Using MACE-MPA-0 in MACE, I calculate the transverse speed of sound of one candidate at a time until one of 15 crystals of space group P4/mmm reaches 2.87 km/s, within 0.06 km/s.

The table shows the mean nearest-neighbour distance of the candidates, taken from earlier calculations.

```
candidate	mean nearest-neighbour distance (Å)
CaMgTi2P4	2.61
CdSnS2	2.83
Li2IBr	2.88
Sc2PI3	2.84
Co4Ni5Mo3	2.52
ZrHfSiB	2.56
MgGa6Pd	2.63
AlRuBi2O6	2.07
ZnFeCo2	2.47
Sc2PBr3	2.66
Mn2ReSnC	2.16
FeNi2Pd	2.60
Mg2AgAu	2.87
Ti2ZnNi	2.64
TaP4	2.29
```

Earlier results for crystals of space group P4/mmm show that those with a larger mean nearest-neighbour distance mostly have a lower transverse speed of sound. I use this to guide my choice.

For FeNi2Pd, the first crystal I calculate, the result is 3.12 km/s.

The result lies above the target. Next I take Sc2PBr3, with a larger mean nearest-neighbour distance of 2.66 Å, and obtain 2.86 km/s.

So this is the crystal the search was after, and I stop here.